## Finding the right net spin moment per atom among crystals that contain iron

The task is to find, among 14 crystals that contain iron, one with a net spin moment per atom of 0.647 μB, give or take 0.070 μB. Candidates are calculated one by one with WC in SIESTA 5.4.2. The crystal structures had already been relaxed with PBEsol before these calculations were made. The table that follows sets out the density of states near the Fermi level for each candidate, taken from earlier calculations.

```json
[
  {"candidate": "Fe2CoPt2 (I4mm)", "DOS within 0.2 eV of the Fermi level (states/eV per atom)": 0.7},
  {"candidate": "FeHSe2 (Cmcm)", "DOS within 0.2 eV of the Fermi level (states/eV per atom)": 0.8},
  {"candidate": "BaLaFe2O6 (Fm-3m)", "DOS within 0.2 eV of the Fermi level (states/eV per atom)": 0.3},
  {"candidate": "Fe3Pd (R-3m)", "DOS within 0.2 eV of the Fermi level (states/eV per atom)": 0.9},
  {"candidate": "FeHS2 (Cmcm)", "DOS within 0.2 eV of the Fermi level (states/eV per atom)": 0.6},
  {"candidate": "ScFe2RuO6 (R3)", "DOS within 0.2 eV of the Fermi level (states/eV per atom)": 0.4},
  {"candidate": "Fe2Co3Ni3 (Pmmm)", "DOS within 0.2 eV of the Fermi level (states/eV per atom)": 0.8},
  {"candidate": "Fe2CoNi (P4/mmm)", "DOS within 0.2 eV of the Fermi level (states/eV per atom)": 1.2},
  {"candidate": "Fe2Ni3Pt (P4/mmm)", "DOS within 0.2 eV of the Fermi level (states/eV per atom)": 1.0},
  {"candidate": "MnAlFeAs (P2_1)", "DOS within 0.2 eV of the Fermi level (states/eV per atom)": 0.6},
  {"candidate": "LaFeO3 (cubic perovskite)", "DOS within 0.2 eV of the Fermi level (states/eV per atom)": 0.5},
  {"candidate": "Fe2CoNiB2 (Cm)", "DOS within 0.2 eV of the Fermi level (states/eV per atom)": 0.9},
  {"candidate": "FeNi (CsCl type)", "DOS within 0.2 eV of the Fermi level (states/eV per atom)": 1.5},
  {"candidate": "Fe3Cu (Cmmm)", "DOS within 0.2 eV of the Fermi level (states/eV per atom)": 0.9}
]
```

Previous results for crystals that contain iron suggest a useful rule: where the density of states near the Fermi level is higher, the net spin moment per atom is mostly larger too. The search makes use of this.

1. We start with FeNi, which gives 1.749 μB.
2. That is too high, so the next candidate should have a lower density of states near the Fermi level: Fe2Ni3Pt, with 1.0 states/eV per atom. It gives 1.251 μB.
3. A straight line through the last two results puts the target at a density of states near the Fermi level of about 0.4 states/eV per atom. The nearest of the remaining candidates is ScFe2RuO6, at 0.4 states/eV per atom, and it gives 0.100 μB.
4. Joining the last two results with a straight line gives a density of states near the Fermi level of about 0.7 states/eV per atom for the target, and among the remaining crystals Fe2CoPt2 (0.7 states/eV per atom) lies nearest. Its result is 1.560 μB.
5. A linear estimate from the two latest results places the target at about 0.5 states/eV per atom in density of states near the Fermi level. LaFeO3, at 0.5 states/eV per atom, is the closest remaining candidate, giving 0.591 μB.

That settles it: this is the crystal that meets the target of 0.647 μB.